### Finding a target minimum direct gap among crystals that contain sulfur

In this exercise I search 10 crystals that contain sulfur for a minimum direct gap of 2.560 eV, within 0.090 eV, calculating one candidate at a time with LDA in VASP. Before starting, I list the formation energy of the candidates, which earlier calculations have already provided.

| candidate | formation energy (eV/atom) |
|---|---|
| ZnHgSeS (R3m) | -0.469 |
| Mg2ZnSeS2 (Cm) | -1.201 |
| IrSbS (Pmn2_1) | -0.565 |
| Sb2S3 (C2/m) | -0.329 |
| SnS2 (Fd-3m) | -0.508 |
| HfSnS3 (Pnma) | -1.251 |
| Li7TaS6 (R3) | -1.329 |
| Sc2CdS4 (I-4) | -1.388 |
| GaTlS2 (P-6m2) | -0.417 |
| Be3CdSe3S (R3m) | -0.738 |

Earlier results for crystals that contain sulfur show that those with a higher formation energy mostly have a smaller minimum direct gap. I use this to choose the next candidate.

I begin the search with Sb2S3 and obtain 0.627 eV. I need a higher value, so I go to a crystal with a lower formation energy. For Mg2ZnSeS2, with -1.201 eV/atom, I get 2.380 eV. From a linear estimate through the last two results, I expect the target near a formation energy of -1.291 eV/atom. The closest remaining candidate is Li7TaS6, at -1.329 eV/atom. It yields 1.174 eV. The rule of thumb fails for Li7TaS6, whose result moved away from the target. Clearly formation energy does not decide everything. I continue. Since the value is too low, I move to Sc2CdS4, whose formation energy is lower at -1.388 eV/atom. The result is 2.611 eV. So this crystal is the one I wanted, and I stop here.